Calculations with PBE in the unnamed code were used to find the pressure giving KLaCr2O6 (P4/mmm) a volume per atom of 11.28 Å³, within 0.02 Å³. Runs were possible only at the following settings: 0, 2, 4 and 8 GPa.

The run at 0 GPa came first and gave 11.40 Å³. Because pressure lowers the volume per atom and the value so far was too high, the setting 2 GPa was tried next. It gave 11.28 Å³. This was close enough to 11.28 Å³, and the search was closed after two runs.